## Searching crystals that contain fluorine for a given shear modulus

The question here is which of 9 crystals that contain fluorine reaches a shear modulus of 4.91 GPa, within 1.00 GPa. Candidates are calculated one after the other with PBE, using GPAW 26.7.0.

The following table collects the volume per atom of the candidates, as found in earlier calculations.

```
candidate         volume per atom (Å³)
CsCdIF2 (Pmmm)                    27.7
NiF2 (P4_2/mnm)                   11.5
CsRbSiF6 (F-43m)                  19.4
MgZnF4 (P-42_1m)                  11.8
InF3 (ReO3 type)                  18.3
Cs2IF (P4/mbm)                    43.2
RbNa3F4 (Cmmm)                    15.8
Na2ClF (P4/mmm)                   18.7
MgZnF4 (Cmmm)                     11.8
```

Within crystals that contain fluorine, previous results show an opposite trend between the two properties: as the volume per atom increases, the shear modulus mostly decreases. The next candidate is chosen with this in mind.

The first candidate is Na2ClF, and its shear modulus comes out as 18.46 GPa. The last result is too high, so a crystal with a larger volume per atom is next: CsRbSiF6, whose volume per atom is 19.4 Å³. It gives 6.00 GPa. To bring the result down, the search picks a crystal with a larger volume per atom: CsCdIF2 (27.7 Å³). It gives 11.00 GPa. Against the rule of thumb, the result moved away from the target with CsCdIF2. The volume per atom does not account for everything, so the search goes on. To bring the result down, the search picks a crystal with a larger volume per atom: Cs2IF (43.2 Å³). It gives 4.86 GPa. The search stops here, since this crystal is the one that was looked for.